Among 13 crystals that contain caesium, I'm looking for one whose band gap comes to 5.270 eV, within 0.200 eV. Method: HSE06@PBE in GPAW 26.7.0, one candidate per run. Before these calculations, the structures had been relaxed with PBE.

Here is the known mean atomic mass for every candidate:

```
candidate     structure  mean atomic mass (u)
CsRbLu2Se4           P1                   111
CsRbICl             R3m                    95
CsBa2AsCl2        P-6m2                    92
Cs4RbBr2Cl3      P4/mmm                    88
Cs2GaAgCl6        P-3m1                    66
Cs2SnPbI6        P4/mmm                   135
CsRbCl2            R-3m                    72
Cs2YAgF6          Fm-3m                    58
Cs4NbAlBr12        R-3m                    89
Cs2PbO3          Cmc2_1                    87
CsRbTl2Bi4O8         C2                    99
CsRbPdBiAs         Amm2                   122
CsLaHf2O6          Amm2                    72
```

Earlier results for crystals that contain caesium show that those with a higher mean atomic mass mostly have a smaller band gap. That guides which candidate to try. Starting with Cs2SnPbI6, the calculated band gap is 1.326 eV. The result is below the target, so the next candidate should have a lower mean atomic mass. Cs2PbO3 has 87 u and comes out at 2.726 eV. That's too low, so next is a crystal with a lower mean atomic mass: Cs2YAgF6, at 58 u. It gives 5.361 eV. That is the one. Finished after three runs.